Can one of 11 films with (100) faces reach a maximum atomic spin moment of 4.1 μB? A match within 0.1 μB counts. We test candidates one after another with AM05, run in SIESTA. A separate method, PBEsol, was used earlier to relax the crystal structures.

Earlier calculations supply one number per candidate: its density of states near the Fermi level. The table gives these numbers.

```
candidate	crystal structure	film	DOS within 0.2 eV of the Fermi level (states/eV per atom)
LaMnSi(100)	P4/nmm	10.0 Å	0.814
LaFeGe3(100)	I4mm	4.3 Å	0.799
CoNiRh2(100)	–	8 Å, Ni at the surface	1.593
NbCrO4(100)	I-4m2	5.8 Å	0.269
RbMnTe2(100)	I-4m2	4.3 Å	0.301
Fe4Ni(100)	C2/m	5.7 Å	1.093
Fe3Ni2(100)	C2/m	11.3 Å	1.040
NbMnO4(100)	I-4m2	7.8 Å	0.201
Nb2MnCrP2(100)	Pmn2_1	7.0 Å	0.911
CoCu(100)	C2/m	16.2 Å	0.914
CoRh2Ru(100)	–	8 Å, Ru at the surface	1.551
```

A rule of thumb guides the next pick. In earlier results for films with (100) faces, those with a higher density of states near the Fermi level mostly have a smaller maximum atomic spin moment.

The search begins with Fe4Ni(100). The calculation gives 3.0 μB.

The result is below the target. We turn to a crystal with a lower density of states near the Fermi level: RbMnTe2(100), at 0.301 states/eV per atom. Its result is 4.1 μB.

This crystal is the one that was sought, and the search stops.